# Search for the shear strain between [001] and [110] that gives Ir (fcc) a target Fermi velocity

The question is at which shear strain between [001] and [110] the Fermi velocity of Ir (fcc) reaches 7.66 ×10⁵ m/s, within 0.01 ×10⁵ m/s. Calculations with PBE in SIESTA 5.4.2 answer it. Only the settings 0, +2.25, +4.5 and +6.75 % are available for runs.

A first run at 0 % gives 7.70 ×10⁵ m/s.

Run 1 used the outermost setting. The value was above the target. Settings past this end do not exist. The search therefore continues inward with +2.25 %. This run gives 7.66 ×10⁵ m/s. This lies within the tolerance. The search ends after two runs.